The question here is which pressure gives Zr2InS3 (P-3m1) a lattice parameter c of 11.233 Å, within 0.010 Å. We calculate the lattice parameter c with PBE, using Quantum ESPRESSO 7.5. Our runs are limited to the settings 0, 0.5, 1 and 1.5 GPa.

At 0 GPa, our first run yields 11.327 Å.

The current value is too high, and pressure usually shortens the lattice parameters. The next setting is therefore 0.5 GPa. It returns 11.227 Å. The result falls within the tolerance, so no further run is needed.